The goal is an effective electron mass of 0.162 mₑ, within 0.020 mₑ. There are 10 crystals of space group P4/mmm to choose from, and each is calculated with LDA in VASP only when needed.

Earlier calculations give the minimum direct gap of each candidate, listed in the table below.

\begin{tabular}{lr}
\hline
candidate & minimum direct gap (eV) \\
\hline
CsPbBr2F & 1.447 \\
La2GaInO6 & 2.310 \\
Ba3ZrHf2O9 & 3.451 \\
CsPbBr2Cl & 1.188 \\
Cs2LiBiCl6 & 1.245 \\
Ca2ZrSnO6 & 3.780 \\
Rb2LiBiCl6 & 1.337 \\
RbNaPb2Cl6 & 1.532 \\
ZrSnPb2O6 & 2.388 \\
La2AlGaO6 & 3.555 \\
\hline
\end{tabular}

Among crystals of space group P4/mmm, earlier results show that a larger minimum direct gap mostly goes with a larger effective electron mass. We use this to choose the next candidate. We start with Rb2LiBiCl6. Its effective electron mass comes out as 0.195 mₑ. With the value above the target, CsPbBr2Cl is chosen for its smaller minimum direct gap of 1.188 eV. It yields 0.169 mₑ. This crystal matches the target of 0.162 mₑ within the tolerance, so it is the one we were looking for.